# Matching a Young's modulus specification within crystals of space group P4/mmm that contain tungsten

To find which of 12 crystals of space group P4/mmm that contain tungsten reaches a Young's modulus of 186.33 GPa (within 5.00 GPa), candidates were run one by one with PBEsol in VASP.

Earlier calculations give the volume per atom for every candidate, as listed below.

```
candidate  volume per atom (Å³)
Al5CuWMo                  14.41
TiTaW2Mo4                 15.63
TaWGe4                    15.38
ReWO6                     13.58
VWSi2Ge2                  13.76
CuIr2W                    13.85
CuPt2W                    14.17
Nb5WMo4                   16.33
Al5CuRuW                  14.03
Ti2InW                    17.00
TaWSi2Ge2                 14.59
WSO2                      16.97
```

For crystals of space group P4/mmm that contain tungsten, earlier results link a larger volume per atom to a lower Young's modulus in most cases. The choice of candidates follows that trend.

TaWGe4 was calculated first and gives 331.01 GPa. Next, Ti2InW, picked for its larger volume per atom of 17.00 Å³ because the last value was too high. It returns 185.00 GPa. The crystal meets the requirement, so no further candidates are checked. Total: two runs.